# Screening crystals that contain copper for a target mean nearest-neighbour distance

Which of 16 crystals that contain copper reaches a mean nearest-neighbour distance of 2.72 Å, within 0.03 Å? To answer this, the mean nearest-neighbour distance is computed with PBE in VASP for one candidate at a time.

Each candidate's mean atomic mass is already known and serves as a guide. The values are listed below.

```
candidate      structure  mean atomic mass (u)
CuSbSe2              R3m                 85.81
Mn2CoCuSb2           R3m                 79.31
Cu3Au4PdSn4         C2/m                129.98
CuAgH2O2           P-4m2                 34.24
KCu2AuO2            Imm2                 65.86
Li2Cu2MoS4         I-42m                 40.57
BaCuRuAs2          I-4m2                 90.36
TiZnNiCu            P4mm                 58.87
VNiCu               Imm2                 57.73
CuAgIrMo            P3m1                114.90
TiAl8CuRh2          Cmmm                 44.42
CoNi4Cu               Cm                 59.54
Cu4SnSb10            R3m                106.03
NiCu5              P-6m2                 62.74
Y2Ga8Cu           P4/mmm                 72.65
AlGaCo2Cu2As2         Pm                 61.44
```

Among crystals that contain copper, earlier results show that those with a higher mean atomic mass mostly have a larger mean nearest-neighbour distance. This guides the choice of the next candidate.

The search starts with CuSbSe2, and the calculation gives 2.53 Å. This is too low, so the next candidate should have a higher mean atomic mass. The choice is Cu4SnSb10, whose mean atomic mass is 106.03 u, and it gives 2.57 Å. The result falls short of the target, so the search moves to CuAgIrMo, whose mean atomic mass of 114.90 u is higher. It gives 2.70 Å. This crystal satisfies the target within the tolerance, which ends the search after three runs.